### Searching crystals that contain silicon for a target transverse speed of sound

Which of 10 crystals that contain silicon has a transverse speed of sound of 1.86 km/s, within 0.10 km/s? The transverse speed of sound is determined for one candidate at a time with UPET using PET-MAD-S 1.6. For each of the candidates, the mean nearest-neighbour distance has already been calculated in earlier work, and these values are collected in the table below.

```
candidate     structure  mean nearest-neighbour distance (Å)
Si2GeC            P-4m2                                 2.06
MgSiAs2          Pna2_1                                 2.41
SiGe5N8             I-4                                 1.80
HfSi3Ge2C2         Cmm2                                 2.05
NaCdSi           P4/nmm                                 2.87
Si4Ge4SnPb3          P1                                 2.50
Zr2HfTiSi4           Pm                                 2.55
Si9GePb2C12        P3m1                                 1.93
Na2HgSiTeSe3         Cm                                 2.51
SiGeSnN4             Pm                                 1.82
```

Since earlier results for crystals that contain silicon show that those with a larger mean nearest-neighbour distance mostly have a lower transverse speed of sound, the mean nearest-neighbour distance of each candidate offered a guide to where its transverse speed of sound would lie.

Beginning with MgSiAs2, one obtains a transverse speed of sound of 2.95 km/s. Too high a result leads next to NaCdSi, whose mean nearest-neighbour distance of 2.87 Å is larger, and the calculation gives 1.91 km/s. The crystal thus satisfies the requirement, and the search concluded after two runs.